One candidate at a time, PBE calculations in CP2K 2026.2 are used to find which of 11 crystals of space group R3m reaches a minimum direct gap of 1.34 eV, to within 0.04 eV. Earlier calculations give the formation energy of all candidates. They are collected in the following table.

```
candidate,formation energy (eV/atom)
Al4InSb5,-0.1718
YSc2AlN4,-1.5948
ScAlSb2,-0.2734
SnPb4SeS4,-0.5444
Zn3Cd2SeS4,-0.7245
KNbS3,-1.0159
Y2ScAl2N5,-1.3259
LiCuBrCl,-1.0757
ZrC,-0.3680
Al3In4As4P3,-0.3653
In3B2N5,0.2536
```

For crystals of space group R3m, a higher formation energy has mostly been found together with a smaller minimum direct gap in earlier results. The next candidate was selected on this basis. The first candidate is ZrC. Its minimum direct gap comes out as 0.71 eV. Below target, hence a candidate with a lower formation energy: KNbS3 (formation energy -1.0159 eV/atom) gives 1.32 eV. This matches the target within the tolerance, and the search ends with this crystal.